Tuning GaGeSbSe4 (I-4m2) to a set volume per atom through the pressure

Target: a volume per atom of 21.0 Å³ for GaGeSbSe4 (I-4m2), within 0.1 Å³. The pressure is varied. Runs use LDA in VASP 6.6.1. Runs are available only at 0, 1.5, 3 and 6 GPa.

Starting at 0 GPa gives 22.8 Å³. So far the value is too high. The search moves to 3 GPa because pressure lowers the volume per atom. Result: 21.8 Å³. A straight line through the two latest runs meets the target at about 5.4 GPa. At 6 GPa, the nearest setting, the run gives 21.1 Å³. That is close enough to 21.0 Å³. Search done after three runs.

For reference, the table repeats all runs in the order they were carried out.

| pressure (GPa) | volume per atom (Å³) |
|---|---|
| 0 | 22.8 |
| 3 | 21.8 |
| 6 | 21.1 |